Biaxial strain in the (001) plane required for a target density in TaMo (Cmmm)

The question was at which biaxial strain in the (001) plane the density of TaMo (Cmmm) reached 13.93 g/cm³, within 0.02 g/cm³. It was answered with EAM calculations in LAMMPS. Runs were available for -0.8, 0, +0.8 and +1.6 %, and only for these.

A first run was made at +1.6 %. It gave 13.59 g/cm³. The value so far was too low. Because stretching a crystal usually lowers its density, the next run used +0.8 %, which gave 13.70 g/cm³. The straight line through the last two points crossed the target at about -0.87 %. At -0.8 %, the nearest setting, the result was 13.94 g/cm³. With this the target of 13.93 g/cm³ was met within the tolerance, and the search stopped.